# A target band gap among crystals of three elements

We search 12 crystals of three elements for a band gap of 3.341 eV, within 0.200 eV. Candidates are calculated one by one with HSE06 in VASP 6.6.1. The geometries come from an earlier relaxation with PBE. The mean atomic mass of every candidate is known in advance. It is listed below.

```
candidate                  mean atomic mass (u)
HfTi3O8 (Immm)                               38
La2Hf2O7 (Fd-3m)                             68
Hg2TeS (P4/mmm)                             140
YAgF4 (R-3m)                                 45
NbV3O10 (Amm2)                               29
LaAsO4 (I4_1/amd)                            46
Mg5ZnO6 (P2/m)                               24
Si2PbC3 (Imm2)                               50
ScBiO3 (cubic perovskite)                    60
ScGaN2 (Pna2_1)                              36
NaMgF3 (cubic perovskite)                    21
ZrHf3N4 (Pm-3m)                              85
```

Earlier results on crystals of three elements show mean atomic mass and band gap moving in opposite directions in most cases. So a higher mean atomic mass points to a smaller band gap.

Hg2TeS is tried first. Its band gap is 0.000 eV.

The value is too low. Next comes ZrHf3N4, whose mean atomic mass is lower, at 85 u. It gives 0.000 eV.

This lies below the target. We move to a lower mean atomic mass and pick HfTi3O8 (38 u). It gives 3.444 eV.

This crystal fits. No further candidate is needed.